This memo records a search for the strain along [0001] under uniaxial stress at which ZnS (P6_3mc) reaches a volume per atom of 19.70 Å³, give or take 0.01 Å³. All runs use Stillinger-Weber in LAMMPS. I can run the calculation at -2.4, -1.2, 0, +1.2 and +2.4 % and at no other setting.

The first run, at 0 %, gives 19.75 Å³. Status: the value is too high. From physics, stretching a crystal usually gives it more volume. I therefore ran −2.4 % next, which returned 19.67 Å³. A linear estimate from the last two points puts the target near −1.5 %. I ran the closest setting, −1.2 %, and got 19.70 Å³. This value is acceptable, and I stopped the search.